### Picking a crystal by mean nearest-neighbour distance among crystals that contain titanium

The question is which of 8 crystals that contain titanium has a mean nearest-neighbour distance of 1.97 Å, within 0.02 Å. I calculated the mean nearest-neighbour distance with MACE-MPA-0 in MACE, one candidate at a time. The table lists the mean atomic mass of each candidate, which was known beforehand:

\begin{tabular}{lrr}
\hline
candidate & structure & mean atomic mass (u) \\
\hline
TiSnO4 & Pmn2\_1 & 38 \\
Ti2SnPbO6 & P4mm & 52 \\
ZrTiGe2O6 & P4mm & 38 \\
ZrTiGe2 & Pmmn & 71 \\
MgTiO3 & Pnma & 24 \\
Hf3TiC2N2 & P4mm & 79 \\
TiTaSi4 & F222 & 57 \\
Y4Ti2MnCuO12 & P-1 & 38 \\
\hline
\end{tabular}

Looking at earlier results for crystals that contain titanium, those with a higher mean atomic mass tend to have a larger mean nearest-neighbour distance. I used that to pick candidates.

The first calculation is for Y4Ti2MnCuO12. It gives 2.03 Å.

That's above the target. Next is MgTiO3, whose mean atomic mass is lower at 24 u, and it gives 1.99 Å.

It's within the tolerance, so this is the one. Total: two runs.